## Finding the biaxial strain in the (001) plane that gives CoNi2PdSi8 (Cm) a chosen density

Here the density of CoNi2PdSi8 (Cm) should come out at 5.243 g/cm³, within 0.007 g/cm³. The unknown is the biaxial strain in the (001) plane. We search for it with PBEsol runs in VASP. Only a fixed set of settings is allowed: -1.6, -0.8, 0, +0.8 and +1.6 %.

We start at 0 %. The result is 5.208 g/cm³.

The current value is too low. It is known that stretching a crystal usually lowers its density. This points towards -0.8 %, which gives 5.240 g/cm³.

This meets the target of 5.243 g/cm³. We stop here.